The pressure that brings the lattice parameter a of Sr2H2BrCl (P4mm) to 3.91 Å ± 0.01 Å is sought, using PBEsol in VASP 6.6.1. Only the following settings are available for runs: 0, 4, 8, 12 and 16 GPa.

The search begins at 0 GPa, with a result of 4.11 Å. The value is too high. Since pressure usually shortens the lattice parameters, the next run uses 8 GPa, which gives 3.96 Å. A linear estimate from the last two runs puts the target at about 10.7 GPa. The run at 12 GPa, the closest setting, gives 3.91 Å. The result lies within the tolerance, and no further runs are needed.